Finding the thickness of a film with (010) faces at which GaAlAs2 (Cm) reaches a target ionisation energy

The ionisation energy of GaAlAs2 (Cm) depends on the thickness of a film with (010) faces. Using AM05 in SIESTA, we search for the setting that brings it to 5.223 eV, within 0.008 eV. The crystal structures had been relaxed with LDA before these calculations. Each run must use one of the following settings: 4, 6, 7.9 and 9.9 Å.

The first run, at 9.9 Å, gives 5.143 eV. An extreme setting was tried first. Its result falls short of the target, which leaves settings on one side only. Next: 6 Å, with 5.247 eV.

The runs at 6 Å and 9.9 Å fall on either side of the target, so we continue at 7.9 Å and obtain 5.226 eV. Since this is within the tolerance, the search is complete.